**Selection of a crystal from crystals that contain tellurium by its band gap**

A band gap of 0.494 eV, with a tolerance of 0.050 eV, is to be found among 11 crystals that contain tellurium. Each candidate is calculated separately with RPBE in Quantum ESPRESSO 7.5. Prior to these calculations, the geometries were relaxed using another method, PBEsol.

For each candidate, the mean atomic mass is already available:

| candidate | mean atomic mass (u) |
|---|---|
| ScCoTe (half-Heusler) | 77 |
| Cd3Te2Se (P3m1) | 112 |
| ZnHgTeSe (Pmm2) | 118 |
| Hg3Te2Se (P3m1) | 156 |
| Mg3Te2Se (P3m1) | 68 |
| Zn4TeSe3 (Amm2) | 78 |
| Zn4TeS3 (Amm2) | 61 |
| Zn4Te2SeS (Pm) | 78 |
| Zn4TeSe2S (Pm) | 72 |
| ZnCdTeSe (P3m1) | 96 |
| ScGe2SbTe2 (P4mm) | 95 |

Previous results on crystals that contain tellurium were used as a guide. For these, a higher mean atomic mass has mostly been accompanied by a smaller band gap.

Starting with Mg3Te2Se, a value of 2.055 eV is found. This is too high, so a crystal with a higher mean atomic mass is taken next: Hg3Te2Se, with a mean atomic mass of 156 u. It gives 0.000 eV. As the result is below the target, Cd3Te2Se was chosen next for its lower mean atomic mass (112 u). This gives 0.499 eV. This crystal meets the tolerance and is the one that was looked for.